## Solving for biaxial strain in the (001) plane: the in-plane stress of YSc2InN4 (Pmm2)

The task: find the biaxial strain in the (001) plane at which YSc2InN4 (Pmm2) has an in-plane stress of -3.820 GPa, to within 0.800 GPa. We compute with PBEsol in VASP. Only -2, -1, +1 and +2 % are available as settings for the runs.

At -2 %, the first calculation yields -8.639 GPa.

We know that more stretching needs more tensile stress. With the current value too low, this points to +1 %, which yields 3.959 GPa.

A linear estimate puts the target at about -0.9 %. The closest available setting is -1 %, which yields -4.199 GPa.

That is close enough to the target -3.820 GPa, and the search ends. It takes three runs in total.